Which of the crystals that contain oxygen has the band gap we want

You wanted to know which of the 10 crystals that contain oxygen has a band gap of 1.186 eV, within 0.200 eV. Since the band gap has to be calculated for one candidate at a time, I ran them one after another with revPBE+D3 in SIESTA. The geometries come from an earlier relaxation with PBEsol, not from these calculations.

Below is a table of the candidates with their mean atomic mass, known in advance.

| candidate | structure | mean atomic mass (u) |
|---|---|---|
| CaCdS2O8 | Amm2 | 29 |
| Lu2Si2O7 | C2/m | 47 |
| Si2N2O | Cmc2_1 | 20 |
| GeO2 | rutile | 35 |
| AlIn2Cu3O6 | C2/m | 45 |
| LiBO2 | P2_1/c | 12 |
| BaAl2B2O7 | R32 | 27 |
| Al2InCu3O6 | C2/m | 38 |
| ZnAl2O4 | spinel | 26 |
| AlInCdO4 | R3m | 45 |

In earlier results for crystals that contain oxygen, the ones with a higher mean atomic mass mostly have a smaller band gap, so I picked candidates with that in mind.

To begin with I took AlIn2Cu3O6, which gave 0.800 eV.

Being too low, the result pointed to a crystal with a lower mean atomic mass. That was Al2InCu3O6, at 38 u, with a result of 1.375 eV.

That makes this crystal the one being looked for, and the search stops here.